Screening crystals that contain silicon for a chosen value of the formation energy

Among 10 crystals that contain silicon, the aim is to find one with a formation energy of −0.98 eV/atom, within 0.04 eV/atom, calculating one candidate at a time with PBEsol in VASP.

Earlier calculations give the volume per atom of each candidate, as listed below.

```
candidate,structure,volume per atom (Å³)
Hf4Ni4Si3Pb,P-43m,16.463
Nb6InSi,Pm-3,17.188
Si3GeSn2,P3m1,25.024
Mg3ZnSi4As8,P1,22.970
GdRu3Si2,P6/mmm,15.824
Si3N4,I-43d,9.613
Si14GePb,P-4m2,21.118
Cd2Si2AsP3,C2,21.625
V2SiS2N2,P-6m2,11.349
ZrTi2WSi4,I-4m2,16.479
```

For crystals that contain silicon, earlier results indicate that a larger volume per atom usually comes with a higher formation energy. The search uses this as a guide.

With Si3GeSn2 as the first candidate, the result is 0.12 eV/atom. Too high a result points to a smaller volume per atom, and V2SiS2N2, at 11.349 Å³, is calculated next, yielding −1.00 eV/atom. The tolerance is satisfied, which identifies this crystal as the one the search was looking for.